The target is a density of 6.681 g/cm³ for In2CuGeO6 (P-6m2), within 0.010 g/cm³. We calculate with r2SCAN in VASP to locate the biaxial strain in the (0001) plane that gives it. Runs are available at -2.4, -1.2, 0, +1.2 and +2.4 % and at no other setting.

Our first run uses 0 % and returns 6.544 g/cm³. The value so far is too low. Since stretching a crystal usually lowers its density, the search moves to -1.2 %, which gives 6.608 g/cm³. The linear estimate from the last two runs points to about -2.6 %, so we run at -2.4 %, the closest available setting. It yields 6.676 g/cm³. The value is close enough to the target, so the search concludes after three runs.